Choice of share of Zr replaced by Sc for a target lattice parameter a of ZrN (rock salt)

For ZrN (rock salt), the share of Zr replaced by Sc giving a lattice parameter a of 4.5316 Å (within 0.0040 Å) is determined by PBEsol calculations in VASP. Calculations are available only at 0, 25, 50, 75 and 100 %.

The run at 0 % comes first and gives 4.5547 Å.
With the value of the first run too high at the extreme setting, the search can proceed in one direction only. It continues with 50 %, giving 4.5110 Å.
A straight line through the last two runs reaches the target at about 26 %. The nearest available setting, 25 %, gives 4.5330 Å.
This satisfies the target within tolerance, and the search ends.